# Search among crystals of four elements for a given density

Among 13 crystals of four elements, one with a density of 8.937 g/cm³, within 0.200 g/cm³, was sought by calculating candidates in sequence with GPAW and PBE.

The following table gives the known mean atomic mass for every candidate.

| candidate | structure | mean atomic mass (u) |
|---|---|---|
| Cu2HgSiTe4 | I-42m | 108 |
| K2TaNbO6 | P4/mmm | 45 |
| K2TaCl2F4 | P4/mmm | 45 |
| Al2GaInSe6 | R3 | 71 |
| LaGa2FePt | I-4m2 | 106 |
| NaAg3Ge2S6 | P1 | 57 |
| TaWSiGe | Pmm2 | 116 |
| Cr4AlGaC2 | P-6m2 | 41 |
| In4As2PN | Pm | 82 |
| AlGa4Sb3As2 | Imm2 | 82 |
| AlFeAsN | P3m1 | 43 |
| RbK3Cd4Cl12 | Im-3m | 54 |
| Li4In2SnPb | R-3m | 73 |

Among crystals of four elements, a higher mean atomic mass has mostly gone with a higher density in earlier results. This guided the choice of candidates. I began with K2TaNbO6, which gave 5.710 g/cm³. As the result was below the target, the next candidate needed a higher mean atomic mass. In4As2PN, with 82 u, gave 5.480 g/cm³. Against expectation, In4As2PN moved the value away from the target, and the mean atomic mass is therefore not the whole story. To bring the value up, I chose TaWSiGe, whose mean atomic mass is higher at 116 u. Its result was 11.993 g/cm³. A straight line through the last two results put the target at a mean atomic mass of about 100 u. Of the remaining candidates, LaGa2FePt came nearest (106 u) and gave 9.074 g/cm³. This crystal is the one that was sought, and the search ended after four runs.